Calculations with PBEsol, performed in VASP 6.6.1, were used to establish at which biaxial strain in the (001) plane the volume per atom of ZrHfO4 (Cmmm) came to 12.36 Å³ within a tolerance of 0.02 Å³. No settings other than -3, -2, -1 and 0 % could be used for the runs.

At 0 %, the initial calculation yielded 12.53 Å³.

The current value was too high, and because stretching a crystal usually gives it more volume, the search turned to the side this implied. At -1 % the result was 12.37 Å³. This value satisfied the tolerance set for the target, and the search finished after two runs in total.